Among 11 crystals that contain titanium, the aim was a shear modulus of 34.69 GPa to within 3.00 GPa. Each candidate was calculated in turn with PBE in CP2K.

The table below lists the formation energy of each candidate from earlier calculations.

| candidate | formation energy (eV/atom) |
|---|---|
| BaSrHfTiO6 (F-43m) | -3.266 |
| TiW2 (I4/mmm) | -0.030 |
| Ti2NbPt (Heusler) | -0.555 |
| Ti3AlGe (Pm-3m) | 0.262 |
| NaLaTi2O6 (P4/mmm) | -3.026 |
| HfTiPb2O6 (P4/mmm) | -2.433 |
| TiGeO3 (cubic perovskite) | -2.005 |
| ZrTiC2 (P4/mmm) | -0.828 |
| Ti2WSnS8 (C2/m) | -0.893 |
| TiSiC2 (R3m) | -0.110 |
| TiNbMo2 (Heusler) | -0.099 |

In earlier results for crystals that contain titanium, the shear modulus was mostly lower when the formation energy was higher. The candidates were chosen with this in mind.

For the first candidate, TiNbMo2, the shear modulus came out as 40.76 GPa. The value exceeded the target, so we moved to a higher formation energy and took TiW2 (-0.030 eV/atom), which gave 65.56 GPa. Contrary to the rule of thumb, TiW2 took the result further from the target. The formation energy alone did not decide the outcome, and we continued. To bring the value down, we picked Ti3AlGe, with a higher formation energy of 0.262 eV/atom, and obtained 35.74 GPa. With this result the crystal was identified, and the search was complete.